Looking through crystals of space group Pm that contain germanium for the target volume per atom

Task: among 15 crystals of space group Pm that contain germanium, locate one whose volume per atom lies within 0.6 Å³ of 19.3 Å³. Each candidate gets its own PET-MAD-S 1.6 calculation in UPET 0.3.1. Each candidate comes with a known mean atomic mass, as follows:

| candidate | mean atomic mass (u) |
|---|---|
| Hf2GeN4 | 69.38 |
| ZrSi4GeN8 | 27.73 |
| Si5Ge7 | 54.07 |
| GeSn | 95.67 |
| Si4GeSnC2 | 40.96 |
| SiGe4Sn2Pb | 95.40 |
| Si4Ge3Sn2Pb | 77.48 |
| ZrHfSi3GeN8 | 38.48 |
| Si3Ge4Pb | 72.75 |
| TiW2MoGe8 | 91.04 |
| Si6Ge4SnPbC4 | 52.06 |
| Pt3IrSi2Ge2 | 122.36 |
| Si2Ge | 42.93 |
| Ti2V2Si3Ge | 44.31 |
| SiGe3Sn2N8 | 42.53 |

The choice follows a trend from earlier results: in crystals of space group Pm that contain germanium, the mean atomic mass and volume per atom mostly rise together, so a higher mean atomic mass points to a larger volume per atom.

We start with ZrSi4GeN8 and get 11.8 Å³.

Below target, so a higher mean atomic mass is next: Si3Ge4Pb (72.75 u) gives 23.8 Å³.

We fit a straight line to the last two results and find a mean atomic mass of about 55.87 u. Among the rest, Si5Ge7 (54.07 u) is nearest. It gives 21.6 Å³.

The linear estimate from the last two results points to a mean atomic mass near 34.54 u. The closest remaining candidate is ZrHfSi3GeN8, at 38.48 u. Result: 12.4 Å³.

A straight line through the last two results puts the target at a mean atomic mass of about 50.17 u. Of the candidates left, Si6Ge4SnPbC4 comes nearest (52.06 u) and gives 16.8 Å³.

End of search: five runs give no match. Going by the rule and the results, the wanted crystal needs a mean atomic mass from 52.06 u to 54.07 u. The remaining candidates all lie outside that window, and Si5Ge7 comes closest with 21.6 Å³.